Using UPET 0.3.1 with PET-MAD-S 1.6, we go through 9 crystals of space group Pm, one at a time, to find a longitudinal speed of sound of 2.012 km/s within 0.200 km/s. Below, each candidate is listed with its mean atomic mass, which we already know.

```
candidate,mean atomic mass (u)
Ti3VSi4,38
ScAl2GaN4,28
Mg6AlB3S12,27
Zr3TaSi3Ge,76
Si2Ge3SnN8,36
Cs3RbBa4I12,128
In8Sb3As5,104
Cd2Hg2TeSeS2,112
YScAl4N6,27
```

In earlier results for crystals of space group Pm, mean atomic mass and longitudinal speed of sound mostly move in opposite directions: a higher mean atomic mass tends to mean a lower longitudinal speed of sound.

For In8Sb3As5, the first candidate, we obtain 3.773 km/s.

We need to come down, so we try a higher mean atomic mass: Cs3RbBa4I12 at 128 u, which gives 2.095 km/s.

With this result within the tolerance, we have found our crystal after two runs in total.